Which of 13 crystals of four elements has a maximum zone-centre phonon frequency without LO shift of 652.88 cm⁻¹, within 20.00 cm⁻¹? We answer this by calculating candidates one by one with SevenNet-l3i5 in SevenNet.

The following table gives the known mean atomic mass for every candidate.

```
candidate,structure,mean atomic mass (u)
ZnPbPF,P4/nmm,81
CoW3Si6Ge2,C2/m,77
TiAlPtRu,P4mm,93
TiNbSi2Ge2,C2,57
HfCu4SnO8,P2/m,49
La2LuAlO6,Cm,58
AlGa3Cu4O8,P-3m1,39
TiPbSeO2,Pmm2,73
CdFePtPb,P4mm,143
Rb6AlInO6,Cm,54
Hg4Te2SeS,P4/mmm,146
MgCdPb2P4,I-4,84
KScTi2O6,P4/mmm,28
```

For crystals of four elements, a higher mean atomic mass mostly goes with a lower maximum zone-centre phonon frequency without LO shift, as earlier results show. We use this to choose among the candidates.

1. The first candidate is MgCdPb2P4, and its maximum zone-centre phonon frequency without LO shift comes out as 295.95 cm⁻¹.
2. The value lies below the target, so the next candidate should have a lower mean atomic mass. We choose KScTi2O6 (28 u) and obtain 842.08 cm⁻¹.
3. A straight line through the last two results puts the target at a mean atomic mass of about 47 u. Of the remaining candidates, HfCu4SnO8 comes nearest with 49 u, and it gives 678.30 cm⁻¹.
4. Joining the two most recent results by a straight line, the target should lie at a mean atomic mass of roughly 52 u. We therefore try Rb6AlInO6 (54 u) and obtain 654.23 cm⁻¹.

With 654.23 cm⁻¹, Rb6AlInO6 reaches the target of 652.88 cm⁻¹, and we stop after four runs.